**Screening films that contain germanium for a target work function**

Which of the 11 films that contain germanium reaches a work function of 4.87 eV, within 0.06 eV? To answer this, PBEsol calculations in the unnamed code are run for one candidate at a time. From earlier calculations, the mean nearest-neighbour distances of the candidates are as follows.

\begin{tabular}{lrrr}
\hline
candidate & crystal structure & film & mean nearest-neighbour distance (Å) \\
\hline
ThGe2(100) & Cmmm & 4.0 Å & 2.71 \\
SrAlGe(11-20) & P-6m2 & 8.6 Å & 2.75 \\
Ge3Sn2Pb3(0001) & – & 11 Å, Ge at the surface & 2.96 \\
IrGeP(110) & Pmn2\_1 & 10.1 Å & 2.32 \\
Th2SiGe(010) & Pmc2\_1 & 5.9 Å & 2.79 \\
Si5Ge4C(11-20) & R3m & 7.5 Å & 2.23 \\
Ni2SiGe(100) & P2\_1 & 9.2 Å & 2.33 \\
HfFe6Ge6(10-11) & P6/mmm & 11.3 Å & 2.44 \\
Hf3Ge2(100) & P4/mbm & 10.6 Å & 2.68 \\
Th5Ge2Pb3(11-20) & – & 9 Å, Ge at the surface & 3.15 \\
NiPdGe2(100) & Pmn2\_1 & 8.8 Å & 2.37 \\
\hline
\end{tabular}

In earlier results for films that contain germanium, the work function is mostly smaller where the mean nearest-neighbour distance is larger. This is used to choose the next candidate.

The first candidate is Ge3Sn2Pb3(0001), with a work function of 4.46 eV. Since the result is below the target, the next candidate has a smaller mean nearest-neighbour distance. The choice is SrAlGe(11-20) (2.75 Å), which gives 3.83 eV. This does not follow the rule of thumb: SrAlGe(11-20) lies further from the target than before, so more than the mean nearest-neighbour distance is involved. The search continues. With the result too low, Si5Ge4C(11-20) is chosen for its smaller mean nearest-neighbour distance of 2.23 Å. It yields 4.83 eV. Here the search stops, since this crystal meets the target within the tolerance.